At which strain along [0001] under uniaxial stress does the uniaxial stress of SiGe3 (P-6m2) come to -5.8 GPa, within 0.5 GPa? We find out with r2SCAN in VASP. Only a fixed set of settings is available: -3, -1.5, +1.5 and +3 %.

We start at -1.5 %. The result is -2.8 GPa.

Here more stretching needs more tensile stress. Our result is too high, so -3 % is the sensible next step. It yields -5.6 GPa. We are within the tolerance now, and the search stops after two runs.